Locating the biaxial strain in the (001) plane that yields a desired band gap for LaAlO3 (cubic perovskite)

This section locates the biaxial strain in the (001) plane at which the calculated band gap of LaAlO3 (cubic perovskite) equals 3.263 eV, within 0.020 eV. All runs use PBE in SIESTA. Before the calculations, each crystal structure was relaxed with LDA. Calculations are available only at 0, +0.75, +1.5 and +2.25 %.

At 0 %, the initial calculation yields 3.555 eV. The first run used a setting at one end of the available range and gave a value above the target, so only settings on one side remain. The next run, at +1.5 %, gives 3.261 eV.

This value falls inside the tolerance, which concludes the search. By interpolation, the setting for exactly 3.263 eV is about +1.490 %.